Target: a mean nearest-neighbour distance of 2.2022 Å, tolerance 0.0300 Å, among 10 crystals of three elements. The calculations use PBEsol in VASP 6.6.1 and treat one candidate at a time. The mean atomic mass of each candidate, known beforehand, appears below.

```
candidate  structure  mean atomic mass (u)
AlIn3Au2        Cmmm                 127.6
CoNi6Pt       P4/mmm                  75.8
TaMnSi         P-62m                  88.0
GaAg6Sb         Pmm2                 104.8
Cd2SnSe3      I4/mmm                  96.7
Fe4SeS5           C2                  46.3
Sc4InN5       I4/mmm                  36.5
Ga3PN2         I-4m2                  44.7
LiAg2H6         P321                  25.4
LaYO3           P2/m                  55.2
```

The choice follows a trend seen in earlier results for crystals of three elements. Those with a higher mean atomic mass mostly have a larger mean nearest-neighbour distance.

The search begins with GaAg6Sb, whose mean nearest-neighbour distance is 2.8596 Å.

That is too high, so the next candidate has a lower mean atomic mass: Sc4InN5, at 36.5 u. It gives 2.2220 Å.

This crystal is the one the search looks for, and the search ends after two runs.